We want to find the biaxial strain in the (001) plane at which Mg2SiSnN4 (I-4) has a minimum direct gap of 2.461 eV, allowing a tolerance of 0.006 eV. The calculations use vdW-DF-C09 in SIESTA 5.4.2. Structural relaxation had been done separately, with PBEsol, prior to the calculations reported here. We were able to run the calculations at 0, +1, +2 and +3 %, and at no other settings.

We begin at 0 %, which yields 2.579 eV. Since the value from the first run is too high and that run already used the end of the range, every remaining candidate lies on one side. The next candidate, +2 %, gives 2.526 eV. Since the result is closer but still short of the target, we continue to +3 %, which yields 2.465 eV. This lies within the tolerance, which completes the search.

The runs are gathered below in the order they were performed.

| strain (%) | minimum direct gap (eV) |
|---|---|
| 0 | 2.579 |
| 2 | 2.526 |
| 3 | 2.465 |